**Locating a desired estimated Vickers hardness among crystals of space group P-4m2 that contain phosphorus**

Which of 8 crystals of space group P-4m2 that contain phosphorus comes to an estimated Vickers hardness of 4.67 GPa, within 0.20 GPa? Calculations with LDA in GPAW 26.7.0, made one candidate at a time, answer this.

The table below lists the mean nearest-neighbour distance of each candidate, taken from earlier calculations.

\begin{tabular}{lr}
\hline
candidate & mean nearest-neighbour distance (Å) \\
\hline
Al2AsP & 2.384 \\
In2AsP & 2.554 \\
InBP2 & 2.148 \\
In2SbP & 2.612 \\
GaInP2 & 2.406 \\
GaAlP2 & 2.352 \\
GaBP2 & 2.096 \\
Ga2AsP & 2.383 \\
\hline
\end{tabular}

Earlier results for crystals of space group P-4m2 that contain phosphorus show that those with a larger mean nearest-neighbour distance mostly have a lower estimated Vickers hardness, and I used this to guide the choice.

A first calculation for Ga2AsP gave 7.34 GPa.

To bring the value down, I chose In2SbP, whose mean nearest-neighbour distance is larger at 2.612 Å. Its result was 4.01 GPa.

A straight line through the last two results put the target at a mean nearest-neighbour distance of about 2.567 Å. Of the remaining candidates, In2AsP came nearest (2.554 Å) and gave 4.68 GPa.

This crystal is the one that was sought, and the search ended after three runs.